Which biaxial strain in the (001) plane puts the minimum direct gap of Ge3SnSe2S2 (Pm) at 1.562 eV, within 0.001 eV? Calculations with HSE06@PBE in GPAW 26.7.0 settle it. Geometries come from an earlier relaxation with rev-vdW-DF2. Runs are only available at -1.6, -0.8, 0, +0.8 and +1.6 %.

Starting at +0.8 %: 1.577 eV. Too high, but one run can't show which way to move. A second run at +1.6 %: 1.597 eV. Drawing a straight line through the last two results gives about +0.20 %. At 0 %, the closest setting, the result is 1.561 eV. This is within the tolerance, and the search is done.